The Fermi velocity of NiSi2 (fluorite) should come to 6.836 ×10⁵ m/s, within 0.030 ×10⁵ m/s. I searched for the pressure that does this, using LDA in FLEUR. I didn't relax the structures with the method used here. They had been relaxed with PBE beforehand. The calculations can only be done at 0, 4, 8, 12 and 16 GPa, so those are the values to pick from.

The starting point was 0 GPa, which gave 6.969 ×10⁵ m/s. The value from the first run was too high, and that run already used an extreme setting. So the search can only go one way. 8 GPa comes next and gives 6.670 ×10⁵ m/s. A linear estimate from the last two runs puts the target near 3.6 GPa. I used 4 GPa, the closest setting available. The result was 6.823 ×10⁵ m/s. This lies within the tolerance of the target. The search took three runs.